Picking, from crystals of four elements, a crystal with a chosen volume per atom

Suppose a volume per atom of 10.315 Å³ is required, within 0.500 Å³. Which of 11 crystals of four elements provides it? We calculate candidates one at a time, using the unnamed code with r2SCAN+D3(BJ).

The mean atomic mass of each candidate is already known and listed below.

```
candidate          mean atomic mass (u)
ZnBeTeSe (I-4m2)                     70
InGaZnO4 (R3m)                       45
Li3AlGa2O6 (Cm)                      24
Zr2Sn2SeS7 (P3m1)                    60
CaMgC2O6 (R-3)                       18
TiMoSe2S2 (P3m1)                     61
In3BSb2N2 (Pm)                       78
CaCdC2O6 (R-3)                       27
SiH9C3Cl (P2_1/m)                     8
ZnBeTeSe (P222_1)                    70
Si2GeSn3N8 (Cm)                      43
```

Since earlier results for crystals of four elements show that a higher mean atomic mass mostly comes with a larger volume per atom, the mean atomic mass serves as a guide.

We begin with InGaZnO4 and obtain 11.553 Å³. To bring the value down, Si2GeSn3N8 is calculated (mean atomic mass 43 u, lower): 10.881 Å³. Too high, then. Next is CaCdC2O6, whose mean atomic mass of 27 u is lower, and it yields 11.748 Å³. Here the rule of thumb fails: CaCdC2O6 lies further from the target, so more than mean atomic mass matters. The search proceeds. To bring the result down, the search picks a crystal with a lower mean atomic mass: CaMgC2O6 (18 u). It gives 10.529 Å³. The search ends with CaMgC2O6 at 10.529 Å³, after four runs.